## A scan over the number of layers to reach a wanted minimum direct gap for WSeS (P-3m1)

We want to find the number of layers that brings the minimum direct gap of WSeS (P-3m1) to 2.00 eV, give or take 0.01 eV, using LAK in VASP. Structural relaxation was done in a separate step with PBE+D3(BJ), ahead of these calculations. Runs can be done at 1, 2, 3 and 5 layers, but not at any setting in between or beyond.

A first calculation at 2 layers yields 1.94 eV. That is too low, and one run does not show which way to go, so a second run is made at 3 layers. It gives 1.92 eV.

Going this way did not help, so we try the other side at 1 layer and get 2.00 eV. That falls close enough to 2.00 eV, and the search is done.